Sequential GFN1-xTB calculations in tblite 0.8.0 are used to identify, among 10 crystals of space group Cm, a crystal with a band gap of 1.08 eV within 0.07 eV. All structures had been relaxed with r2SCAN+D3(BJ) prior to these calculations.

Prior values of mean atomic mass for every candidate are given in the table below.

```
candidate   mean atomic mass (u)
W4Se5S3                   102.20
Mo4TeSe7                   88.68
Mo4TeSe4S3                 76.96
W2Mo2Se5S3                 87.55
ReMo3Se2S6                 68.70
W4Se7S                    110.02
Si5Ge2C5                   28.81
TaNbW2S8                   74.83
TaW3Se3S5                  94.14
WMo3Se6S2                  84.14
```

The selection is guided by earlier results for crystals of space group Cm: in these, mean atomic mass and band gap mostly increase together.

Starting with TaNbW2S8, the band gap is 0.00 eV.

The result is too low. Next is a crystal with a higher mean atomic mass: W4Se5S3, with 102.20 u. It gives 1.88 eV.

From a linear fit to the last two results, the target corresponds to a mean atomic mass near 90.55 u. Mo4TeSe7, at 88.68 u, is calculated next: 1.11 eV.

As this result lies within tolerance of the target value, this crystal is the one sought.